Among 10 crystals of space group R3m, one is sought whose Debye temperature is 519 K, within 10 K. Each candidate is calculated in turn, using LDA in VASP.

The table below lists the mean nearest-neighbour distance of each candidate. These values come from earlier calculations.

| candidate | mean nearest-neighbour distance (Å) |
|---|---|
| GeTe | 2.8256 |
| KNbO3 | 2.0937 |
| Mg2SeS | 2.4561 |
| ScZnAlO4 | 1.9081 |
| GeS | 2.5462 |
| GaIn3SbP3 | 2.4708 |
| Zn5TeSe4 | 2.4291 |
| MgHgS2 | 2.4515 |
| Al3Ga2As5 | 2.4362 |
| AlBAs2 | 2.1660 |

Earlier results for crystals of space group R3m show that those with a larger mean nearest-neighbour distance mostly have a lower Debye temperature. This guides the choice.

The first candidate is ScZnAlO4. Its Debye temperature comes out as 615 K.

This lies above the target. A crystal with a larger mean nearest-neighbour distance is tried next: KNbO3, at 2.0937 Å. The result is 517 K.

This is the crystal that was looked for. The search ends here.